This section looks for the pressure that brings the density of CaHfO3 (cubic perovskite) to 6.91 g/cm³ within 0.02 g/cm³. Each run is a PBEsol calculation in GPAW 26.7.0. Calculations are limited to this set: 0, 3, 6, 9 and 12 GPa.

Our starting point is 9 GPa, with a result of 6.81 g/cm³.

A value that is too low has to be corrected, and because pressure raises the density, the correction means going to 12 GPa. That run gives 6.90 g/cm³. That falls within the tolerance, so the search is finished.